Goal: a density of 4.28 g/cm³ (within 0.01 g/cm³) for BaSi2 (CdI2 type), reached by changing the biaxial strain in the (10-10) plane. Calculations were done with r2SCAN+rVV10+SOC in the unnamed code. The possible settings were -1.5, -0.75, 0, +0.75 and +1.5 %, and runs were restricted to these.

The first run, at 0 %, gave 4.25 g/cm³. Because stretching a crystal usually lowers its density and the last result was too low, the next setting followed directly: −1.5 %. Its run gave 4.33 g/cm³. From a linear estimate through the last two runs, the target lay at about −0.56 %. We ran the nearest available setting, −0.75 %, and got 4.29 g/cm³. This was within the tolerance, so the search ended after three runs.